B3P2N (Imm2): search over biaxial strain in the (100) plane for a target minimum direct gap

Target for B3P2N (Imm2): a minimum direct gap of 0.97 eV, within 0.01 eV. I change the biaxial strain in the (100) plane and calculate each setting with PBE in ABINIT. All geometries come from an earlier relaxation with PBEsol. I can only run the calculations at 0, +1, +2 and +3 %.

Starting at 0 %, I get 1.04 eV.

My starting point was already at the end of the range, and the result there was too high. That leaves only one direction to go, so the next run was +2 %, which gave 0.89 eV.

Drawing a straight line through the last two points puts the target near +0.9 %. At +1 %, the nearest available, the result is 0.97 eV.

Close enough to 0.97 eV. Search done.